At which biaxial strain in the (001) plane would the in-plane stress of NbW3 (Cmmm) come to 12.42 GPa, within 1.00 GPa? We answered this with PBEsol runs in GPAW 26.7.0. The search was limited to the settings for which runs were possible, namely -3, -1.5, +1.5 and +3 %.

The search began at -1.5 %, with a result of -7.69 GPa. The result so far was too low. It is known that more stretching needs more tensile stress, so +3 % was chosen next and gave 12.33 GPa. It was within the tolerance, so the search stopped there.